Target: a lattice parameter c of 4.2270 Å ± 0.0020 Å for TaVN2 (P4/mmm). Setting varied: pressure. Method: PBEsol in VASP. Runs are available only at 0, 2.5, 5 and 10 GPa.

The first run, at 2.5 GPa, gives 4.2363 Å. The last result is too high. Given that pressure usually shortens the lattice parameters, the search continues with 5 GPa. The result there is 4.2269 Å. This meets the target of 4.2270 Å within the allowed deviation. No further runs are needed. The exact target of 4.2270 Å would lie near 4.97 GPa, judging by interpolation between runs.